# The effective hole mass of crystals of space group P3m1: selecting a candidate with a desired value

The search covers 14 crystals of space group P3m1, of which one with an effective hole mass of 0.46 mₑ, to within 0.02 mₑ, is required. Each candidate is calculated individually with HSE06 in the unnamed plane-wave code. The candidates, together with their band gaps from earlier calculations, are listed below.

| candidate | band gap (eV) |
|---|---|
| Al6SbAs4P | 1.234 |
| HfCdN2 | 2.201 |
| AlAgS2 | 2.842 |
| ZrZnN2 | 3.243 |
| MgHgTe2 | 1.001 |
| MgHgS2 | 1.726 |
| MgCdS2 | 3.017 |
| Rb2KTaNb2O9 | 4.022 |
| GaB2SbAs2 | 1.002 |
| ZrCdN2 | 2.405 |
| MgZrN2 | 3.330 |
| Al2Ga4As3P3 | 1.819 |
| MgHfN2 | 3.481 |
| AgGaS2 | 1.834 |

Among crystals of space group P3m1, a larger band gap has in earlier results mostly gone together with a larger effective hole mass. The search draws on this tendency.

For AlAgS2, the first candidate, the calculation yields 0.67 mₑ. The result lies above the target. A candidate with a smaller band gap is therefore selected, namely HfCdN2, at 2.201 eV, and its calculation yields 0.40 mₑ. Drawing a straight line through the two most recent results, the target corresponds to a band gap of approximately 2.343 eV. The closest remaining candidate is ZrCdN2, at 2.405 eV, which gives 0.45 mₑ. This crystal thus satisfies the criterion, and the search ends here.